## Target formation energy among crystals of space group P-6

This search goes through 11 crystals of space group P-6 to find a formation energy of −0.3111 eV/atom within 0.0600 eV/atom. The calculations use LDA in SIESTA, one candidate at a time.

Earlier calculations provide the volume per atom for every candidate. The following table collects these values.

| candidate | volume per atom (Å³) |
|---|---|
| TiTa2Nb2MoN6 | 10.775 |
| Na3Sc3Ga2N6 | 12.735 |
| Ba3Na3BiP2 | 29.425 |
| TaVN2 | 10.009 |
| Na3Al3Ga2N6 | 11.878 |
| Co3Mo3SiGe2 | 12.664 |
| Y3Al3NiPd2 | 18.281 |
| Ir3Mo3SiGe2 | 14.458 |
| Ni3Mo3SiGe2 | 12.783 |
| Ru3Mo3SiGe2 | 14.195 |
| Ta2Nb2VMoN6 | 10.646 |

For crystals of space group P-6, earlier results link the volume per atom to the formation energy. Those with a larger volume per atom mostly have a higher formation energy. The search makes use of this trend. The first candidate is Na3Al3Ga2N6, with a formation energy of −0.5570 eV/atom. The result is below the target. A larger volume per atom is chosen next: Ru3Mo3SiGe2, with 14.195 Å³, which gives −0.1173 eV/atom. The last two results, joined by a straight line, point to a volume per atom of about 13.174 Å³. Ni3Mo3SiGe2 is nearest among those left (12.783 Å³) and gives −0.3211 eV/atom. This crystal is the one that was sought. Its value matches the target of −0.3111 eV/atom within the tolerance.